The question is which biaxial strain in the (11-20) plane brings the band gap of SnPbCl4 (R-3m) to 2.888 eV, within 0.007 eV. Calculations with PBEsol in VASP 6.6.1 answer it. The calculations use structures relaxed earlier with PBE. The available settings are limited to -3.6, -2.4, -1.2 and 0 %.

The first run, at -1.2 %, gives 2.832 eV.
The value is too low, and one run does not show the direction. A second run at -2.4 % gives 2.789 eV.
A straight line through the last two runs reaches the target at about +0.4 %. The nearest available setting, 0 %, gives 2.885 eV.
This meets the target of 2.888 eV within tolerance, so no further runs are needed.

Complete run log, in sequence:

```
strain (%)  band gap (eV)
-1.2                2.832
-2.4                2.789
0                   2.885
```